Search over pressure for a target minimum optical phonon frequency of ScInN2 (R-3m)

For ScInN2 (R-3m), the question was at which pressure its minimum optical phonon frequency would equal 168.4 cm⁻¹, within 0.6 cm⁻¹. It was answered with PET-MAD-S 1.6+D3(BJ) calculations run in UPET 0.3.1. Runs were possible only at 0, 2, 4 and 6 GPa.

At 6 GPa, the first result was 171.9 cm⁻¹. The value from the first run, made at the edge of the available settings, was too high. This left settings on one side only. 4 GPa came next and gave 168.2 cm⁻¹. The result matched the target of 168.4 cm⁻¹ within the tolerance, and no further runs were made. Interpolating between the runs put exactly 168.4 cm⁻¹ at about 4.11 GPa.